The question is which biaxial strain in the (0001) plane brings the band gap of Cd2SeS (P3m1) to 2.03 eV, within 0.01 eV. Calculations with PBE0 in PySCF answer it. Before these calculations, each structure was relaxed with PBE. The set of possible settings is limited to -3.6, -2.4, -1.2 and 0 %.

The first run, at 0 %, gives 2.10 eV.

The first setting lay at the edge of the range. The resulting value was too high. The search could only continue in one direction. It continued with −2.4 %. The value there is 2.04 eV.

The value falls inside the tolerance. The search took two runs in all.